## Dependence of the density of VCu3SeS3 (R3m) on the biaxial strain in the (0001) plane

The aim here is to find the biaxial strain in the (0001) plane that gives VCu3SeS3 (R3m) a density of 4.29 g/cm³ within 0.01 g/cm³. All calculations were done with r2SCAN in VASP. Only 0, +0.75, +1.5 and +2.25 % can be used as settings.

I started at 0 %, which gives 4.33 g/cm³. I found the value to be too high. As stretching a crystal usually lowers its density, the next setting to try was +0.75 %, and it gave 4.29 g/cm³. This is within the tolerance of the target, so I stopped the search here.